## Screening crystals of two elements by density

Which of 12 crystals of two elements has a density of 7.352 g/cm³, within 0.400 g/cm³? Density is calculated one candidate at a time with SevenNet-l3i5 in SevenNet 0.13.0. The candidates, with mean atomic mass as already known:

\begin{tabular}{lrr}
\hline
candidate & structure & mean atomic mass (u) \\
\hline
MoN & zinc blende & 55.0 \\
Ni5Pt & C2/m & 81.4 \\
NiPt2 & CdI2 type & 149.6 \\
CaF2 & Pnma & 26.0 \\
PdP2 & C2/c & 56.1 \\
Fe3W & Fm-3m & 87.8 \\
V2H & C2/m & 34.3 \\
Sr3Ca & Cu3Au type & 75.7 \\
Y2O3 & P4\_2/mcm & 45.2 \\
Co3Ni & Imm2 & 58.9 \\
Si5C & P3m1 & 25.4 \\
Fe3Ni2 & P4/mmm & 57.0 \\
\hline
\end{tabular}

Earlier results for crystals of two elements show that those with a higher mean atomic mass mostly have a higher density. This guides the choice.

Si5C first: 2.522 g/cm³.

That is too low, so the next candidate has a higher mean atomic mass: Fe3Ni2, with 57.0 u. It gives 8.287 g/cm³.

Linear estimate from the last two results: mean atomic mass about 51.9 u. Closest remaining is MoN, at 55.0 u, giving 7.148 g/cm³.

That meets the target. The search ends with this crystal after three runs.